For Co3Ir4Ru (P2), the shear strain between [001] and [010] is varied until the mean nearest-neighbour distance reaches 2.5468 Å within 0.0020 Å. All runs use PBEsol in VASP. Only the settings 0, +2.25, +4.5 and +6.75 % are supported for runs.

A first calculation at 0 % gives 2.5936 Å. With the first run at an end of the range and its value too high, only one direction is left to explore. The workflow continues with +2.25 %: 2.5861 Å. The direction was right, the step too small. Continuing to +6.75 % gives 2.5463 Å. The target of 2.5468 Å is met within the tolerance after three runs.